I looked for the biaxial strain in the (0001) plane at which CoNiO2 (R-3m) has a volume per atom of 8.852 Å³, allowing 0.010 Å³ either way, using PBEsol in SIESTA 5.4.2. As it stands, we can compute results at -3.6, -2.4, -1.2 and 0 % and at no other settings.

I began at -2.4 %, which gave 8.655 Å³.

It is known that stretching a crystal usually gives it more volume. As the value was too low, the next run used 0 %, and the result was 8.846 Å³. As this is within the tolerance, no further runs were needed. The search took two runs in total.